### Adjusting pressure to reach a target Fermi velocity for AlRu (CsCl type)

I want the pressure that brings the Fermi velocity of AlRu (CsCl type) to 5.73 ×10⁵ m/s, within 0.02 ×10⁵ m/s, and I find it through WC+SOC calculations in Elk 10.4.9. Before these calculations, I relaxed the crystal structures with PBEsol. In this workflow I am limited to the settings 0, 3, 6 and 12 GPa.

I start at 0 GPa, which gives 5.63 ×10⁵ m/s.

Run one was made at the extreme setting and fell short of the target. With the remaining settings all on one side, 3 GPa came next. Its result was 5.72 ×10⁵ m/s.

The value is within the tolerance, which completes the search in two runs.